# Finding the pressure that gives SiO2 (P6_322) a target minimum direct gap

This page tracks a search for the pressure that brings the minimum direct gap of SiO2 (P6_322) to 5.643 eV within 0.020 eV, with each run done in Quantum ESPRESSO at the BLYP level. Because runs can only be done at 0, 2, 4, 6 and 8 GPa, the question has to be settled at one of these settings.

At 0 GPa, the first calculation yields 5.426 eV.

The first run used the setting at the very end of the range, and its result came out too low. That leaves only the settings on one side of it, so the next run used 4 GPa, which gave 5.640 eV. With 5.640 eV at 4 GPa, the target of 5.643 eV is met, and the search ends after two runs.